For BaBr2 (Pnma), the question is which pressure brings the maximum zone-centre phonon frequency without LO shift to 149.42 cm⁻¹, within 2.00 cm⁻¹. This is answered by calculations with PBEsol in VASP. Runs are limited to 0, 2, 4 and 8 GPa, and no intermediate settings are available.

Starting at 0 GPa, we obtain 133.09 cm⁻¹. A value that is too low at the outermost setting leaves only one direction for the search. The next run therefore used 4 GPa, and the value obtained was 163.40 cm⁻¹. A straight line through the last two runs reaches the target at about 2.2 GPa. The nearest available setting is 2 GPa, which gives 150.06 cm⁻¹. The target value is thus reached within the tolerance, and the search ends at this point.

The table below gives the complete set of runs described here, in chronological order.

```
pressure (GPa),"max. phonon at Γ, no LO shift (cm⁻¹)"
0,133.09
4,163.40
2,150.06
```